### Screening crystals that contain barium by formation energy

This section looks for a formation energy of -3.192 eV/atom among 14 crystals that contain barium, with a tolerance of 0.100 eV/atom. Calculations use PBEsol in VASP and are done one by one. Earlier calculations provide the volume per atom for all candidates. They are listed here.

| candidate | structure | volume per atom (Å³) |
|---|---|---|
| BaAg2S2 | I4/mmm | 21.56 |
| BaZr2PbO6 | Pm | 14.63 |
| Ba2TiMoS6 | P-3m1 | 21.77 |
| BaMn2Sn2 | I4/mmm | 24.40 |
| BaPtPb | P-6m2 | 29.48 |
| BaSrCd2As4O14 | P1 | 14.19 |
| BaSnSO2 | P4/mmm | 17.84 |
| BaBiO3 | C2/m | 16.50 |
| Ba2ScTaO6 | Pmm2 | 13.82 |
| BaPbCl6 | R-3m | 28.14 |
| Ba3Sc2O6 | I4/mmm | 16.60 |
| Ba2LaAsO6 | Fm-3m | 14.77 |
| Ba3Mn2S8 | R-3m | 24.08 |
| BaGa2 | P4/nmm | 27.16 |

Earlier results for crystals that contain barium show that those with a larger volume per atom mostly have a higher formation energy. This guides the choice. Ba2LaAsO6 is calculated first. The formation energy is -2.644 eV/atom. To bring the value down, a crystal with a smaller volume per atom is chosen. This is Ba2ScTaO6 (13.82 Å³), which gives -3.271 eV/atom. This is the crystal sought. The search ends after two runs.